**Finding the pressure that gives TiC (rock salt) a target Young's modulus**

At which pressure does the Young's modulus of TiC (rock salt) come to 495.85 GPa, within 5.00 GPa? Calculations with PBEsol in VASP 6.6.1 answer the question. The data set contains runs at 0, 3, 6 and 12 GPa only.

Starting at 0 GPa, the calculation gives 456.75 GPa. A value that is too low at the outermost setting leaves only one direction open. The search therefore tries 3 GPa next and obtains 470.65 GPa. Drawing a straight line through the last two results, we expect the target at about 8.4 GPa. The run at 6 GPa, the nearest option, yields 484.20 GPa. We keep the direction and extend the step to 12 GPa, which returns 510.22 GPa. The search ends without a match. The target of 495.85 GPa lies between the results for the neighbouring settings 6 GPa and 12 GPa, yet both miss the tolerance. Of the two, 6 GPa comes closest with 484.20 GPa. Linear interpolation puts the target at roughly 8.7 GPa.

Here, in chronological order, are all the runs covered above.

```
pressure (GPa)  Young's modulus (GPa)
0                              456.75
3                              470.65
6                              484.20
12                             510.22
```